# Adjusting strain along [0001] under uniaxial stress to reach a target band gap for BN (wurtzite)

This section describes a search for the strain along [0001] under uniaxial stress at which the calculated band gap of BN (wurtzite) equals 7.674 eV within 0.003 eV. All runs used GLLB-SC as implemented in GPAW 26.7.0. The atomic positions and cell parameters used were those obtained from a previous PBEsol relaxation. Runs are available at -1, 0, +1 and +2 % and at no other settings.

We began at 0 %, which yields 7.715 eV. The value exceeds the target. To establish the direction of change, we ran a second calculation at +2 %, which yields 7.665 eV.

Since the target is bracketed by the runs at 0 % and +2 %, the next calculation was made at +1 %, within this interval, and yields 7.681 eV. Between the neighbouring settings +1 % and +2 % the result passes through the target of 7.674 eV, but neither setting itself comes within the tolerance. The best available result is therefore that for +1 %, 7.681 eV. On a linear interpolation, the target corresponds to about +1.4 %.